Biaxial strain in the (001) plane as a means to set the basal-plane Drude plasma energy of Nb (bcc)

We determine, with AM05 in SIESTA, the biaxial strain in the (001) plane at which Nb (bcc) attains a basal-plane Drude plasma energy of 8.594 eV to within 0.040 eV. Geometries come from an earlier relaxation with r2SCAN. The accessible settings are restricted to -3, -1.5, +1.5 and +3 %.

The first run, at +1.5 %, gives 8.922 eV. This is too high, and one run does not show the direction, so a second run follows at +3 %. It gives 8.586 eV. This satisfies the tolerance, and the search is complete after two runs. Interpolated, the setting for exactly 8.594 eV is about +2.96 %.